The task is to determine the share of Sn replaced by Ti at which the lattice parameter a of SnO2 (I4_1/amd) reaches 3.84 Å, within 0.01 Å. This is addressed by calculations with PBE in the unnamed plane-wave code. Calculations are available only at the following settings: 0, 25, 50, 75 and 100 %.

The first run, at 100 %, gives 3.80 Å. The first run used the setting at one end of the available range, and its result was too low. Only settings on one side therefore remain, and the next run uses 75 %. It gives 3.84 Å. This satisfies the tolerance, and the search is concluded.